### Searching crystals that contain boron for a target formation energy

Which of the 9 crystals that contain boron has a formation energy of −0.4817 eV/atom, within 0.0400 eV/atom? To answer this, candidates were calculated one after another with rev-vdW-DF2 in VASP. The mean nearest-neighbour distance of each candidate, as obtained in earlier calculations, appears in the table below.

<table>
<tr><th>candidate</th><th>structure</th><th>mean nearest-neighbour distance (Å)</th></tr>
<tr><td>AlGa2BN4</td><td>P-6m2</td><td>1.767</td></tr>
<tr><td>Al2B2SbN3</td><td>Pmm2</td><td>1.660</td></tr>
<tr><td>ScB3N4</td><td>P-6m2</td><td>1.657</td></tr>
<tr><td>BSbAs2</td><td>P-3m1</td><td>2.321</td></tr>
<tr><td>AlGa3B2N6</td><td>P3m1</td><td>1.802</td></tr>
<tr><td>BN</td><td>P6_3/mmc</td><td>1.449</td></tr>
<tr><td>B4PN3</td><td>Imm2</td><td>1.508</td></tr>
<tr><td>YAl3B2N6</td><td>Cm</td><td>1.694</td></tr>
<tr><td>ScBN2</td><td>Pmma</td><td>1.616</td></tr>
</table>

Among crystals that contain boron, earlier results show that a larger mean nearest-neighbour distance generally goes with a higher formation energy. This trend guided the choice of candidates. The search started with ScB3N4, yielding 0.1112 eV/atom. Since the value was too high, BN was calculated next, its mean nearest-neighbour distance of 1.449 Å being smaller. The result was −1.3652 eV/atom. Fitting a straight line to the last two results suggests a mean nearest-neighbour distance of roughly 1.573 Å. ScBN2, at 1.616 Å, is the closest of the candidates left and gave −0.9762 eV/atom. The search was therefore concluded without a match. The results, taken together with the guiding rule, place the mean nearest-neighbour distance of the sought crystal between 1.616 Å and 1.657 Å, whereas no remaining candidate lies in that interval. Of the crystals examined, ScBN2 came nearest, with −0.9762 eV/atom.